Among 13 crystals that contain aluminium, one with a minimum direct gap of 1.586 eV, within 0.200 eV, was sought by calculating candidates in sequence with ABINIT and LDA. All structures had first been relaxed using PBEsol. Below, each candidate is listed with its mean atomic mass, which is already known.

| candidate | mean atomic mass (u) |
|---|---|
| LiAlO2 (R3m) | 16.5 |
| ScAl3O6 (R3) | 22.2 |
| BaAl2SnO6 (I-42m) | 40.6 |
| Al2GaAsP2 (P3m1) | 43.4 |
| LiAlH4 (P-43m) | 6.3 |
| Al4GaBN6 (P3m1) | 22.7 |
| AlBAs2 (P-4m2) | 46.9 |
| Al5GaN6 (P31m) | 24.1 |
| YAlS3 (R-3c) | 42.4 |
| Al2GaBiO6 (Pm) | 42.9 |
| Al2GeO4 (spinel) | 27.2 |
| Al4C3 (R-3m) | 20.6 |
| YAl2N3 (Immm) | 30.8 |

For crystals that contain aluminium, earlier results indicate that the minimum direct gap is mostly smaller where the mean atomic mass is higher. I chose the candidates accordingly. I began with Al2GaBiO6, which gave 2.693 eV. To bring the value down, I chose AlBAs2, whose mean atomic mass is higher at 46.9 u. Its result was 0.603 eV. From the last two results, a linear estimate pointed to a mean atomic mass of about 45.0 u. Among the remaining candidates, Al2GaAsP2 was closest, with 43.4 u, and its result was 1.513 eV. With this result inside the tolerance, this crystal is the one sought, found after three runs.